Locating the pressure at which Zn3Bi2 (Pn-3m) reaches a target density

Using MACE-MPA-0 in MACE, we look for the pressure at which the density of Zn3Bi2 (Pn-3m) equals 8.0 g/cm³ to within 0.1 g/cm³. For this question the available settings are 0, 1.5, 3 and 6 GPa. Intermediate values cannot be run.

A first run at 3 GPa yields 7.7 g/cm³. The result so far is too low, and pressure raises the density. On that basis the search continues with 6 GPa, which returns 8.1 g/cm³. That is close enough to the target of 8.0 g/cm³, and the search stops after two runs. If we interpolate between the runs, the setting for exactly 8.0 g/cm³ comes out at about 5.25 GPa.